**Finding a target formation energy among crystals that contain vanadium**

Goal: pick, from 11 crystals that contain vanadium, a crystal with a formation energy of 0.733 eV/atom within 0.060 eV/atom. The formation energy comes from PBE runs in GPAW 26.7.0, one candidate at a time. For each candidate, the mean nearest-neighbour distance is known from earlier calculations and appears in the following table.

| candidate | structure | mean nearest-neighbour distance (Å) |
|---|---|---|
| TiVWGe6 | P2 | 2.628 |
| NbV2N3 | P-6m2 | 2.113 |
| Ta3V | Cmmm | 2.723 |
| VBi2AsO8 | I-4 | 1.857 |
| VMo | Cmmm | 2.636 |
| ZrVMnOs | F-43m | 2.684 |
| NbVC2 | Imma | 2.150 |
| VHI | P6_3/mmc | 2.114 |
| VWN2 | P3m1 | 2.115 |
| VSnPbC | P3m1 | 2.239 |
| TaV | R-3m | 2.820 |

For crystals that contain vanadium, earlier results link a larger mean nearest-neighbour distance to a higher formation energy in most cases, and the search follows this trend.

1. The first calculation, for VHI, returns a formation energy of 0.112 eV/atom.
2. To raise the value, we pick a crystal with a larger mean nearest-neighbour distance, VSnPbC at 2.239 Å. It gives 0.738 eV/atom.

This crystal meets the target of 0.733 eV/atom, so the search ends after two runs.